Tuning the band gap of Ga5InP6 (Cm) through the biaxial strain in the (001) plane

The question is at which biaxial strain in the (001) plane the band gap of Ga5InP6 (Cm) reaches 2.255 eV, within 0.050 eV. It is answered by PBE0@PBE calculations in GPAW 26.7.0. The crystal structures had been relaxed with PBE before these calculations. The runs are restricted to -1.5, 0, +1.5 and +3 %.

A first run at +3 % gives 2.151 eV.

Too low a value was returned by the first run, made at an extreme setting. This left settings on a single side, of which 0 % was taken next. It gave 2.600 eV.

The results at 0 % and +3 % lie on either side of the target. A run at +1.5 %, in between, gives 2.401 eV.

Between the neighbouring settings +1.5 % and +3 % the target of 2.255 eV is crossed, yet neither result falls within the tolerance. The best result, 2.151 eV, was obtained at +3 %. If a straight line is drawn between the two results, 2.255 eV is reached at about +2.4 %.